The strain along [100] under uniaxial stress at which ScAlIn2N4 (Cm) reaches a target volume per atom

Calculations with r2SCAN+rVV10 in VASP 6.6.1 locate the strain along [100] under uniaxial stress at which the volume per atom of ScAlIn2N4 (Cm) comes to 13.898 Å³, accepting a deviation of 0.010 Å³. We compute this quantity only at -2, -1, 0, +1 and +2 %.

We start at +2 % and obtain 13.942 Å³. So far the value is too high. The known trend that stretching a crystal usually gives it more volume points toward 0 %, and the run there produces 13.841 Å³. A linear estimate from the last two runs puts the target near +1.1 %, so we run at +1 %, the closest available setting, and obtain 13.893 Å³. This result lies within the tolerance, and the search ends.